**Searching crystals that contain tin for a target band gap**

We look for a crystal with a band gap of 1.373 eV, allowing 0.100 eV, among 13 crystals that contain tin. One candidate at a time is calculated with PBEsol in GPAW.

The following table collects the mean nearest-neighbour distance of the candidates from earlier calculations.

\begin{tabular}{lrr}
\hline
candidate & structure & mean nearest-neighbour distance (Å) \\
\hline
CaTi2SnO6 & Fm-3m & 2.099 \\
NaSnSb & P4/nmm & 3.053 \\
Mg2SnO4 & Imma & 2.023 \\
Ag2HgSnSe3S & Cm & 2.518 \\
GeSnO4 & F-43m & 1.768 \\
BaGaSn4 & P3m1 & 3.059 \\
Si3SnO8 & R3m & 1.641 \\
Cs2SnI3Cl3 & R3m & 2.889 \\
ZnNiSn2 & P-3m1 & 2.552 \\
SiGeSnO6 & P2 & 1.702 \\
NaSn2BiO6 & Cmm2 & 2.086 \\
ZnCdSn2As4 & I-4 & 2.521 \\
BaNb2SnO6 & P4/mmm & 2.183 \\
\hline
\end{tabular}

To choose among the candidates, we use what earlier results for crystals that contain tin show: a larger mean nearest-neighbour distance mostly comes with a smaller band gap.

First calculated is BaNb2SnO6, and the result is 0.000 eV. Because this is too low, we try Si3SnO8, which has a smaller mean nearest-neighbour distance (1.641 Å), and obtain 3.262 eV. The last two points, on a straight line, reach the target at a mean nearest-neighbour distance near 1.955 Å. The nearest candidate still untried is Mg2SnO4 (2.023 Å), which gives 2.723 eV. The value is too high. A larger mean nearest-neighbour distance should help, so CaTi2SnO6 (2.099 Å) is next. Its result is 1.388 eV. This is close enough to 1.373 eV, so this crystal is the answer to the search.